Among 10 arsenic-doped crystals, I wanted to find one with a substitution energy of 1.842 eV, allowing 0.200 eV. Rather than calculating all of them, I computed the substitution energy with HSE06 in the unnamed plane-wave code for one candidate after another. From earlier calculations, the change in volume per atom of each candidate is already known. I list these values in the following table.

```
candidate	crystal structure	defect	change in volume (%)
Hf8CN4	R-3m	As-doped, cell of 26 atoms	4.52
La3SnO3	C2/m	As-doped, cell of 28 atoms	3.68
Ga4SnSb2Se	I-42m	As-doped, cell of 40 atoms	-1.15
Bi	R-3m	As-doped, cell of 32 atoms	-1.08
Hf3Si2	P4/mbm	As-doped, cell of 30 atoms	0.11
RuO2	P4_2/mnm	As-doped, cell of 24 atoms	-1.08
In2O3	R-3c	As-doped, cell of 30 atoms	-0.14
Y4TaN5	I4	As-doped, cell of 40 atoms	3.53
Ga2S3	P6_1	As-doped, cell of 30 atoms	0.70
IrGe4	P3_121	As-doped, cell of 30 atoms	-0.13
```

Among arsenic-doped crystals, a larger change in volume per atom has mostly gone together with a higher substitution energy in earlier results, and I let this guide my choice.

1. The search starts with As-doped Ga4SnSb2Se. Its substitution energy is -0.366 eV.
2. Since the value falls short of the target, the next candidate should have a larger change in volume per atom. I chose As-doped Ga2S3 (0.70 %) and obtained 1.956 eV.

That matches the target of 1.842 eV, and the search among the crystals is complete.